The aim is to find the thickness of a film with (11-20) faces at which the band gap of MgZnSeS (P3m1) comes to 2.591 eV, within 0.030 eV. Calculations with PBEsol in VASP are used for this. Runs may be made at 4, 6, 8 and 10 Å. No other settings are possible.

Starting at 4 Å, the result is 2.987 eV. Since the first run was made at an extreme setting and returned a value that was too high, the search can continue in one direction only. The next run used 6 Å and gave 2.660 eV.

Going further in the same direction, to 8 Å, gives 2.585 eV. The result lies within the tolerance of the target value, so the search is complete after three runs.